The target is a minimum direct gap of 0.899 eV, with a tolerance of 0.200 eV, among 14 crystals of three elements. Each candidate is calculated separately with AM05 in Elk. The crystal structures were relaxed with PBEsol beforehand, and these calculations use those geometries. The mean atomic mass is already known for every candidate and is listed below.

```
candidate                  mean atomic mass (u)
Al2SbAs (P-4m2)                            62.7
ScInN2 (R-3m)                              46.9
KCdF3 (cubic perovskite)                   41.7
Y3GaN4 (Cmmm)                              49.1
NaTaO3 (cubic perovskite)                  50.4
NaScO2 (R-3m)                              25.0
ZnCd2Se3 (I-4m2)                           87.9
Cd2TeSe (R3m)                             107.8
TiSnO3 (cubic perovskite)                  42.9
KTaO3 (cubic perovskite)                   53.6
LiTaO3 (cubic perovskite)                  47.2
TaAlO4 (P-4m2)                             45.3
In4SbP3 (I-42m)                            84.2
LiLuF4 (I4_1/a)                            43.0
```

In earlier results for crystals of three elements, the mean atomic mass and the minimum direct gap mostly move in opposite directions. A higher mean atomic mass therefore points to a smaller minimum direct gap, and that guides the choice. First up is LiLuF4. Its minimum direct gap comes out at 7.623 eV. The result is above the target, so I moved to a crystal with a higher mean atomic mass, namely Cd2TeSe at 107.8 u. It gives 0.236 eV. Too low. The next candidate is ZnCd2Se3, whose mean atomic mass is lower at 87.9 u, and it gives 0.718 eV. The value is acceptably close to 0.899 eV, which makes this crystal the answer.